For AlN (wurtzite), I need the biaxial strain in the (0001) plane that brings the band gap to 4.169 eV, within 0.020 eV. The runs use PBEsol in Quantum ESPRESSO. The available settings are -0.5, 0, +0.5 and +1 %, and nothing in between.

At +0.5 % the result is 3.975 eV. Too low. One run does not show which way to go, so I try +1 %. It gives 3.874 eV.

The last two points, joined by a straight line, put the target near -0.46 %. Closest available: -0.5 %. It gives 4.178 eV. This is close enough to 4.169 eV. The search ends after three runs.